This search looks for the pressure that gives ScGe2SbTe5 (P3m1) a volume per atom of 28.00 Å³ ± 0.08 Å³. The runs are made with rev-vdW-DF2 in VASP. The available settings are limited to 0, 1, 2 and 3 GPa.

At 0 GPa, the first calculation gives 29.16 Å³.
So far the value is too high. It is known that pressure lowers the volume per atom. This points to 1 GPa as the next setting. The result is 28.52 Å³.
By a straight line through the last two results, the target lies at about 1.8 GPa. The nearest setting available is 2 GPa. There the result is 27.96 Å³.
With 27.96 Å³ at 2 GPa, the target of 28.00 Å³ is met.